At which biaxial strain in the (110) plane does the volume per atom of KLaIrO4 (I4mm) come to 13.535 Å³, within 0.020 Å³? The question was answered with PBEsol calculations carried out in VASP. Runs are available at -0.75, 0, +0.75 and +1.5 % and at no other settings, which means the setting in question can only be one of these.

At 0 %, the first value obtained is 13.630 Å³.

It is known that stretching a crystal usually gives it more volume. With the current value too high, this pointed the search toward −0.75 %, and the run there gave 13.524 Å³.

The result is within the tolerance of the target, which concludes the search.